# Screening antimony-doped crystals for a specified substitution energy

The substitution energy of 13 antimony-doped crystals is calculated one candidate at a time, with MACE-MPA-0 in MACE, until one reaches 1.202 eV within 0.200 eV. For each candidate, the distance to the site's neighbours from earlier calculations is:

| candidate | crystal structure | defect | mean distance to neighbours (Å) |
|---|---|---|---|
| HfTe2 | – | Sb-doped, sheet, cell of 36 atoms | 2.875 |
| SiSn | R3m | Sb-doped, cell of 32 atoms | 2.823 |
| SnSeS | C2 | Sb-doped, cell of 24 atoms | 2.943 |
| Mg5ZnO6 | P2/m | Sb-doped, cell of 48 atoms | 2.288 |
| TaSn3Se8 | – | Sb-doped, sheet, cell of 24 atoms | 2.831 |
| SiC | P3m1 | Sb-doped, cell of 40 atoms | 2.076 |
| MnSe | Immm | Sb-doped, +2% biaxial strain in the (11-20) plane, cell of 36 atoms | 2.761 |
| BaZrO3 | I4/mcm | Sb-doped, cell of 30 atoms | 2.062 |
| Cu2HgSnTe4 | I-42m | Sb-doped, cell of 32 atoms | 2.940 |
| CoSi | P2_13 | Sb-doped, cell of 32 atoms | 2.696 |
| MgZnCd4Te6 | Cm | Sb-doped, cell of 36 atoms | 3.071 |
| MoN | P6_3/mmc | Sb-doped, cell of 32 atoms | 2.353 |
| Si7Ge5N16 | P1 | Sb-doped, cell of 28 atoms | 1.996 |

Earlier results for antimony-doped crystals show that a larger distance to the site's neighbours mostly goes with a lower substitution energy. This guides the choice of candidates. First candidate: Sb-doped BaZrO3. Its substitution energy comes out as 6.103 eV. Too high. Next is a crystal with a larger distance to the site's neighbours: Sb-doped SnSeS, at 2.943 Å. It gives 1.331 eV. The result is within the tolerance. This crystal is the one sought, found after two runs.